The goal is to find the share of Y replaced by Zr at which the lattice parameter a for YN (rock salt) comes to 4.805 Å, within 0.004 Å. I ran r2SCAN calculations in VASP 6.6.1 at several settings. For reference, the setup only allows runs at 0, 6.25, 12.5 and 25 %.

First run: 12.5 %, giving 4.847 Å. That's too high, and from one run there's no telling which way to go, so the second run is at 6.25 %. It gives 4.871 Å. The linear estimate from the last two runs is about 23.4 %. I used the nearest available setting, 25 %, and got 4.806 Å. Good enough, as it's inside the tolerance, and the search ends there.